For ZrHfBr4Cl4 (P2), the volume per atom depends on the strain along [100] under uniaxial stress. The aim is a volume per atom of 30.527 Å³, within 0.040 Å³. We calculate it with PBE+D3(BJ) in VASP 6.6.1. Only the settings -1.5, 0, +1.5 and +3 % can be computed. Values between them are not available.

The first setting is 0 %. It gives 30.051 Å³. So far the result is too low. It is known that stretching a crystal usually gives it more volume. The search therefore moves to +3 %. The value there is 30.545 Å³. The result is close enough to 30.527 Å³. The search is complete after two runs. By interpolation, the setting for exactly 30.527 Å³ is about +2.89 %.